A search of crystals of space group Cc for a given effective electron mass

Out of 8 crystals of space group Cc, I looked for one with an effective electron mass of 0.344 mₑ, within 0.009 mₑ. Each candidate was calculated in turn using PBE in CP2K. All structures had first been relaxed with r2SCAN, and these relaxed structures were then used for the calculations. For each of the candidates, the band gap is known from previous calculations. These values are given below.

| candidate | band gap (eV) |
|---|---|
| Mg2HfGeO6 | 3.283 |
| Mg2TiGeO6 | 3.725 |
| SiGeSnS6 | 1.783 |
| Mg2SiGeO6 | 3.723 |
| Mg2GeSnO6 | 2.223 |
| SiGeSnO6 | 2.779 |
| Ca2YNbO6 | 3.401 |
| SiGeSnSe6 | 1.259 |

Among crystals of space group Cc, previous results show that the effective electron mass is mostly larger where the band gap is larger, so the choice was guided by the band gap.

1. For the first candidate, Mg2GeSnO6, the effective electron mass is 0.359 mₑ.
2. Since the result is too high, I moved to SiGeSnS6, whose band gap is smaller at 1.783 eV, and this gives 0.577 mₑ.
3. SiGeSnS6 gives a result further from the target, which goes against the rule of thumb and shows that the band gap is not all that counts. The search continues below. Since the result is too high, I moved to SiGeSnSe6, whose band gap is smaller at 1.259 eV, and this gives 0.342 mₑ.

SiGeSnSe6 meets the target with 0.342 mₑ, so the search ended after three runs.